For NaLaSn2O6 (Fm-3m), the pressure is sought at which the density equals 6.39 g/cm³ to within 0.02 g/cm³. The density is calculated with r2SCAN using VASP. It should be recorded that runs were possible at 0, 2.5, 5, 7.5 and 10 GPa and at no other settings.

At 0 GPa, the result was 6.28 g/cm³.

Since the value so far is too low and pressure raises the density, the search continued with 2.5 GPa. This run gave 6.36 g/cm³.

The result moved towards the target without reaching it. A run further on, at 5 GPa, gave 6.45 g/cm³.

The target of 6.39 g/cm³ is bracketed by the results for 2.5 GPa and 5 GPa, which are neighbours among the available settings. Both miss the tolerance, so no setting is accepted. The result for 2.5 GPa is the closest, at 6.36 g/cm³. By linear interpolation the target would be reached at about 3.3 GPa.